At which biaxial strain in the (11-20) plane does the band gap of AlB3N4 (P3m1) reach 0.937 eV, within 0.040 eV? We answer this with GFN1-xTB calculations in tblite. The settings available for the runs are -2, -1, 0, +1 and +2 %, and no others.

Run one is at 0 %. It gives 1.190 eV. Too high so far. To learn which way to move, we add a run at +2 %, which gives 0.727 eV. A straight line through the last two runs reaches the target at about +1.1 %. The nearest available setting is +1 %, which gives 0.957 eV. The value lies within the tolerance of the target, so no further runs are needed.